From 9 crystals that contain sodium, a crystal with a mean nearest-neighbour distance of 3.1173 Å, within 0.0700 Å, was sought. Each candidate was calculated individually with PBE+D3(BJ) in VASP.

Known values of the mean atomic mass for all candidates were as follows.

```
candidate          mean atomic mass (u)
NaBH8O7 (P-1)                       9.1
NaHS (Pbcm)                        18.7
NaH4C3N3O4 (P-1)                   11.3
NaGa2AgBr8 (Amm2)                  75.8
BaNaP (P-62m)                      63.8
RbNaBr2O8 (R3m)                    33.0
NaLiNbS2 (P3m1)                    37.4
Na2SO4 (Fddd)                      20.3
NaSn2 (Fmmm)                       86.8
```

The choice was guided by earlier results for crystals that contain sodium, in which a higher mean atomic mass mostly went with a larger mean nearest-neighbour distance.

Starting with NaBH8O7, we obtained 1.1529 Å. Since the value fell short of the target, the next candidate had a higher mean atomic mass. This was NaSn2 (86.8 u), which gave 3.1416 Å. This crystal met the requirement, and the search ended after two runs.